Candidates are drawn from 11 films that contain silicon, and for each in turn the work function is calculated with PBEsol in GPAW. The aim is a value of 2.8 eV, within 0.1 eV. For each candidate, the mean nearest-neighbour distance has already been calculated. The values are as follows.

| candidate | crystal structure | film | mean nearest-neighbour distance (Å) |
|---|---|---|---|
| TiNiSiGe(100) | Pmn2_1 | 3.8 Å | 2.382 |
| TaW3Si8(001) | C2/m | 7.9 Å | 2.537 |
| CoPtSiGe(010) | Pmc2_1 | 12.1 Å | 2.309 |
| W2MoSi6(100) | – | 12 Å, Si at the surface | 2.499 |
| NiSi(001) | P2_13 | 6.7 Å | 2.303 |
| Sr2Ca3Si5(001) | – | 10 Å, Sr at the surface | 2.736 |
| Zr2HfTiSi4(100) | – | 7 Å, Hf at the surface | 2.509 |
| TiNbSi4(100) | Amm2 | 3.5 Å | 2.466 |
| SrSi2(11-20) | R-3m | 7.8 Å | 2.565 |
| TaSi2C3(11-20) | P3m1 | 7.0 Å | 1.798 |
| TiTa2Si3Ge3(001) | C2 | 6.7 Å | 2.597 |

The choice is guided by earlier results for films that contain silicon, in which a larger mean nearest-neighbour distance is mostly accompanied by a smaller work function.

1. The first calculation, for TaSi2C3(11-20), yields 4.3 eV.
2. The result exceeds the target. The next candidate is therefore CoPtSiGe(010), whose mean nearest-neighbour distance is larger at 2.309 Å, and it yields 4.7 eV.
3. CoPtSiGe(010) does not follow the expected tendency: its result moves away from the target, so factors other than the mean nearest-neighbour distance play a part. With the result above the target, Sr2Ca3Si5(001) follows, having a mean nearest-neighbour distance of 2.736 Å, which is larger. Its result is 2.8 eV.

This crystal meets the target within the tolerance and is the one sought, found after three runs.